This memo describes a search among 11 films that contain ruthenium for a crystal whose surface energy is 2.21 J/m², within 0.05 J/m². Each candidate is calculated in turn with MACE-MPA-0 in MACE.

The following table gives the mean nearest-neighbour distance of the candidates, based on earlier calculations.

| candidate | crystal structure | film | mean nearest-neighbour distance (Å) |
|---|---|---|---|
| CuRuBC(010) | Amm2 | 3.5 Å | 1.89 |
| Ir6Ru(100) | C2/m | 8.5 Å | 2.62 |
| Sc3RuC4(100) | Immm | 6.6 Å | 1.84 |
| Al6CuRu2(100) | C2/m | 4.2 Å | 2.60 |
| CoNiPtRu(110) | P4mm | 3.7 Å | 2.46 |
| Ru2SbP(100) | Pmn2_1 | 7.9 Å | 2.40 |
| Pt3Ru2(10-11) | R-3m | 9.4 Å | 2.65 |
| Ru2SiGe(100) | P2_1 | 9.6 Å | 2.48 |
| NiRu(10-10) | R-3m | 6.0 Å | 2.52 |
| NbAlRu2(110) | Heusler | 8.7 Å | 2.65 |
| CaRuO3(100) | Pnma | 5.5 Å | 2.01 |

Earlier results for films that contain ruthenium show that those with a larger mean nearest-neighbour distance mostly have a higher surface energy. This guides the choice of candidates. The first candidate is CaRuO3(100), and its surface energy comes out at 1.13 J/m². Since the value is too low, the next choice is NiRu(10-10), with a larger mean nearest-neighbour distance of 2.52 Å. The result is 2.42 J/m². A straight line through the last two results puts the target at a mean nearest-neighbour distance of about 2.44 Å. Of the candidates left, CoNiPtRu(110) comes nearest, at 2.46 Å, and it gives 2.18 J/m². That value is close enough to 2.21 J/m², so this crystal is the one sought, found after three runs.